Screening films with (010) faces for a target ionisation energy

The task is to find, among 10 films with (010) faces, a crystal whose ionisation energy is 5.98 eV within 0.05 eV. Each candidate is calculated in turn with LDA, using GPAW. All geometries were taken from earlier relaxations with r2SCAN. For each candidate the band gap has been calculated before, and the values are listed in the table.

```
candidate           crystal structure              film  band gap (eV)
Al2Ga2AsP3(010)                    Cm             9.8 Å          0.909
SrSO3(010)                     P2_1/m            10.5 Å          3.930
Bi2O3(010)                     P2_1/c             8.1 Å          2.440
Li3AlGa2Se3S3(010)                 Cm            16.5 Å          1.056
InBiS2(010)                    P2_1/m            11.1 Å          0.316
AlGa4As5(010)                      Cm             8.1 Å          1.052
Pb4Te2SeS(010)                   C2/m             8.8 Å          1.030
Ga3In3Sb2As4(010)                  Cm            19.2 Å          0.222
Si4GeSn(010)                     Imm2  18.0 Å, H-capped          0.404
Si5Sn(010)                       Imm2  17.8 Å, H-capped          0.449
```

We are guided by earlier results for films with (010) faces: within this group, a larger band gap mostly goes with a higher ionisation energy. The first candidate is Si5Sn(010), whose ionisation energy comes out at 4.37 eV. To bring the value up, we move to SrSO3(010), whose band gap of 3.930 eV is larger. Its result is 6.01 eV. This crystal is therefore the one we wanted, found after two runs.